The question is which of 8 crystals that contain bismuth reaches a minimum direct gap of 3.76 eV, with a tolerance of 0.09 eV. r2SCAN calculations in VASP 6.6.1 test one candidate at a time. The crystal structures were relaxed beforehand with PBEsol.

The table gives the mean atomic mass, already known, for every candidate.

| candidate | structure | mean atomic mass (u) |
|---|---|---|
| NbBiO4 | P-4m2 | 61 |
| K2BiSbF12 | Cmmm | 40 |
| LiSn2BiO6 | R3 | 55 |
| ScBiN2 | C2/m | 70 |
| LaAl2BiO6 | R32 | 50 |
| Sr2TaBiO6 | R-3 | 66 |
| NbBiH2O6 | R-3 | 40 |
| Bi2O3 | Fdd2 | 93 |

Earlier results for crystals that contain bismuth link mean atomic mass and minimum direct gap: where the mean atomic mass is higher, the minimum direct gap is mostly smaller. This rule guides the search.

First up is ScBiN2, with a result of 1.02 eV. Since the value is too low, K2BiSbF12 follows, with its lower mean atomic mass of 40 u. The result is 3.73 eV. Its result matches the target of 3.76 eV within the tolerance, and the search stops after two runs.